Shear strain between [0001] and [11-20] as a control on the band gap of Si3Ge3N8 (R3)

The aim is to find the shear strain between [0001] and [11-20] at which Si3Ge3N8 (R3) attains a band gap of 3.020 eV, to within 0.007 eV. Calculations with AM05 in SIESTA provide the answer. All calculations start from structures that PBEsol had already relaxed. We restrict the runs to 0, +1.5, +3 and +4.5 %, and no intermediate settings are computed.

The first run, at 0 %, gives 3.089 eV.

With the first run at the edge of the range and its value too high, every remaining candidate lies on one side. The search turns to +3 % and obtains 3.016 eV.

This meets the target of 3.020 eV within the tolerance, so no further runs are needed.